**On the strain along [100] under uniaxial stress required for a given density of TaNb3As2P2 (Cm)**

Calculations with PET-OMat-S, performed in UPET 0.3.1, are used to determine the strain along [100] under uniaxial stress at which TaNb3As2P2 (Cm) attains a density of 8.26 g/cm³, to within 0.01 g/cm³. The set of settings at which calculations were possible is limited to -0.8, 0, +0.8 and +1.6 %.

The search begins at 0 %, where the value obtained is 8.23 g/cm³.

The value obtained so far is too low. Since stretching a crystal usually lowers its density, the next run uses -0.8 %, which gives 8.26 g/cm³.

Since this agrees with the target of 8.26 g/cm³ to within the tolerance, the search concludes after two runs.